## Screening crystals of space group R3m that contain carbon for a target elastic constant C33

This entry searches 15 crystals of space group R3m that contain carbon for one with an elastic constant C33 of 427.99 GPa, within 10.00 GPa. Each candidate is calculated in turn with PET-OMat-S in UPET 0.3.1.

The formation energy of each candidate comes from earlier calculations and is collected in the following table.

<table>
<tr><th>candidate</th><th>formation energy (eV/atom)</th></tr>
<tr><td>NbCrSiC</td><td>-0.214</td></tr>
<tr><td>SiGe3C</td><td>0.458</td></tr>
<tr><td>Ti6VC2N5</td><td>-1.425</td></tr>
<tr><td>HfMoSiC</td><td>-0.390</td></tr>
<tr><td>TaVMoC2</td><td>-0.432</td></tr>
<tr><td>GdB3C3</td><td>-0.121</td></tr>
<tr><td>Hf2Ti2CN3</td><td>-1.584</td></tr>
<tr><td>Si2Ge3Sn2C</td><td>0.496</td></tr>
<tr><td>HfWSiC</td><td>-0.303</td></tr>
<tr><td>HfTaNb2C4</td><td>-0.695</td></tr>
<tr><td>HfCrSiC</td><td>-0.316</td></tr>
<tr><td>HfTi3WC5</td><td>-0.721</td></tr>
<tr><td>HfSiC2</td><td>-0.026</td></tr>
<tr><td>ZrHf3CN3</td><td>-1.631</td></tr>
<tr><td>NbSiCN</td><td>-0.202</td></tr>
</table>

Among crystals of space group R3m that contain carbon, a higher formation energy has mostly gone with a lower elastic constant C33 in earlier results. That is a useful guide for picking the next candidate.

1. A first calculation for HfSiC2 yields an elastic constant C33 of 342.99 GPa.
2. That is below the target. Next comes TaVMoC2, with a lower formation energy of -0.432 eV/atom, and it gives 423.62 GPa.

That is close enough to 427.99 GPa, which makes this the crystal the search was after.